# Which of the crystals that contain oxygen has the wanted effective electron mass

Question: which of 12 crystals that contain oxygen has an effective electron mass of 0.63 mₑ, within 0.02 mₑ? Method: LDA in SIESTA, one candidate per run. Earlier calculations give the band gap of each candidate. They are listed below.

| candidate | band gap (eV) |
|---|---|
| BaHf2SnO6 (Pmm2) | 3.19 |
| SiGeO4 (F-43m) | 4.20 |
| Ca2In2O5 (C2/c) | 1.04 |
| ZrCdO3 (R3c) | 2.71 |
| HfO2 (P4_2/nmc) | 4.49 |
| CaSeO4 (P6_222) | 2.94 |
| ScAl2GaO6 (R3) | 4.61 |
| SrTiO3 (cubic perovskite) | 1.81 |
| CaZn3O4 (I-42m) | 1.74 |
| Sr2HfSnO6 (P4/m) | 3.35 |
| BaSrTi2O6 (R3m) | 1.83 |
| Zn2GeSnO6 (C2/m) | 1.58 |

Earlier results for crystals that contain oxygen show that a larger band gap mostly goes with a larger effective electron mass. This guides the choice of candidates.

1. The first run is for Sr2HfSnO6. Its effective electron mass is 0.45 mₑ.
2. The value falls short. Moving to a larger band gap, the next candidate is HfO2 (4.49 eV). It gives 0.77 mₑ.
3. A straight line through the last two results puts the target at a band gap of about 3.99 eV. Of the candidates left, SiGeO4 comes nearest, with 4.20 eV. It gives 0.62 mₑ.

This crystal is the match. The search took three runs.